Calculations with PET-OMat-S in UPET locate the strain along [11-20] under uniaxial stress that brings the transverse strain of Cd5Te4S (R3m) to 0.516 %, within 0.050 %. The computed data cover only the settings -1.6, -0.8, +0.8 and +1.6 %.

The search starts at -0.8 %, with 0.248 %. It is known that a crystal that is stretched in one direction usually shrinks across it. As the value obtained so far is too low, -1.6 % is chosen next and yields 0.501 %. As this lies within the tolerance, no further runs are needed. The search took two runs.